### A search of crystals that contain tantalum for a target longitudinal speed of sound

The task is to find, among 11 crystals that contain tantalum, a crystal whose longitudinal speed of sound is 5.774 km/s, allowing a deviation of 0.070 km/s. We calculate the candidates one after another with PET-OMAD-S in UPET.

The following table lists the known mean atomic mass of each crystal.

\begin{tabular}{lrr}
\hline
candidate & structure & mean atomic mass (u) \\
\hline
Zr2TiTaSi8 & Amm2 & 53 \\
Ti4TaNbRu6 & Amm2 & 89 \\
TiTaSiC3 & C222 & 49 \\
TiTaNbAl5 & P4/mmm & 57 \\
Ta5NbC6 & C2/m & 89 \\
TaV & CsCl type & 116 \\
TaNbMo4P6 & Cm & 70 \\
Ta5NbC3 & P31m & 115 \\
TaNbCN & P31m & 75 \\
TaNbAs2 & Cm & 106 \\
Ta2NbCN2 & Pm & 82 \\
\hline
\end{tabular}

Earlier results for crystals that contain tantalum show that those with a higher mean atomic mass mostly have a lower longitudinal speed of sound. We use this trend to guide our choice.

1. We begin with TiTaNbAl5. Its longitudinal speed of sound comes out as 6.003 km/s.
2. We are above the target, so we look for a higher mean atomic mass. The choice falls on TaNbMo4P6, with 70 u, which gives 6.612 km/s.
3. The result for TaNbMo4P6 has moved away from the target, contrary to the rule of thumb. This shows that the mean atomic mass is not the only factor that matters. Since the value is too high, the next candidate should have a higher mean atomic mass. We take Ti4TaNbRu6 (89 u) and find 5.776 km/s.

Its value matches the target of 5.774 km/s within the tolerance, so this crystal is the one we sought.